### Reaching a target volume per atom in BiSb3Te4Se2 (Imm2) by varying the pressure

The task is to find the pressure that brings the volume per atom of BiSb3Te4Se2 (Imm2) to 28.998 Å³, within 0.040 Å³. Each run is a PBEsol calculation in VASP. Only the settings 0, 0.5, 1 and 1.5 GPa are open to us.

We begin at 0 GPa. The result is 29.238 Å³. So far the value is too high. We know that pressure lowers the volume per atom. The search therefore moves to 1 GPa. The result is 28.733 Å³. A linear estimate from the last two runs points to about 0.48 GPa. The closest setting we can use is 0.5 GPa. The result there is 28.979 Å³. That result is close enough to the target of 28.998 Å³. The search stops here.